**Searching films that contain aluminium for a target band gap**

The runs below search 15 films that contain aluminium for one with a band gap of 1.471 eV, within 0.200 eV. Candidates are taken in turn, and each is calculated with PBEsol in the unnamed plane-wave code.

Values of the mean nearest-neighbour distance for all candidates, taken from earlier calculations, appear in the following table.

\begin{tabular}{lrrr}
\hline
candidate & crystal structure & film & mean nearest-neighbour distance (Å) \\
\hline
AlGa2In2P5(010) & Cm & 6.0 Å & 2.38 \\
Al4As3P(10-10) & – & 14 Å, P at the surface & 2.40 \\
Sr5Al3Cu2Ge5(11-20) & – & 11 Å, Cu at the surface & 2.65 \\
SrAlGe(11-20) & P-6m2 & 8.6 Å & 2.75 \\
TaAlO4(010) & Pbcn & 5.6 Å & 1.80 \\
LiAlO2(001) & P4\_12\_12 & 11.0 Å & 1.77 \\
TiAlAg2(110) & P4/mmm & 8.4 Å & 2.71 \\
AlGaSbP(11-20) & R3m & 6.3 Å & 2.43 \\
BaAl4(100) & I4/mmm & 9.0 Å & 2.83 \\
AlAgO2(10-10) & P6\_3/mmc & 7.5 Å & 1.93 \\
Al4CuRu(100) & I422 & 11.9 Å & 2.49 \\
AlNi3(311) & Cu3Au type & 6.4 Å & 2.40 \\
AlIn2Sb2As(11-20) & P3m1 & 8.8 Å & 2.64 \\
AlInSbAs(11-20) & P3m1 & 10.8 Å & 2.54 \\
AlAgS2(11-20) & P3m1 & 15.7 Å & 2.34 \\
\hline
\end{tabular}

Since earlier results for films that contain aluminium show that those with a larger mean nearest-neighbour distance mostly have a smaller band gap, the mean nearest-neighbour distance served as a guide in choosing the next candidate.

Calculating LiAlO2(001) first yields a band gap of 3.866 eV.

Being above the target, this calls for a larger mean nearest-neighbour distance. The next candidate is therefore AlAgS2(11-20), whose mean nearest-neighbour distance of 2.34 Å leads to 1.524 eV.

This crystal is therefore the one the search was looking for, found after two runs.